This search covers 9 crystals that contain scandium. The target is an effective electron mass of 0.20 mₑ, within 0.05 mₑ. We run rSCAN in VASP for one candidate at a time.

For each candidate, the minimum direct gap is known from earlier work. Here are the values.

\begin{tabular}{lrr}
\hline
candidate & structure & minimum direct gap (eV) \\
\hline
ScAlN2 & R-3m & 3.00 \\
LuScTa2O8 & P2 & 4.60 \\
ScInO3 & C2/m & 3.61 \\
Sr2ScNbO6 & Pmm2 & 1.88 \\
ScIn2N3 & P3m1 & 1.03 \\
Ba2ScNbO6 & Pmm2 & 1.70 \\
Sc2GaInO6 & P-6m2 & 3.14 \\
ScNbO4 & P2/c & 3.79 \\
Sc2TeO2 & I4/mmm & 1.99 \\
\hline
\end{tabular}

Which candidate comes next? For crystals that contain scandium, earlier results help. A larger minimum direct gap there mostly means a larger effective electron mass. For ScNbO4, the first candidate, the effective electron mass is 1.68 mₑ. The result is too high. Next comes a crystal with a smaller minimum direct gap. We take ScIn2N3 (1.03 eV) and get 0.17 mₑ. The search ends here, after two runs. This is the crystal we looked for.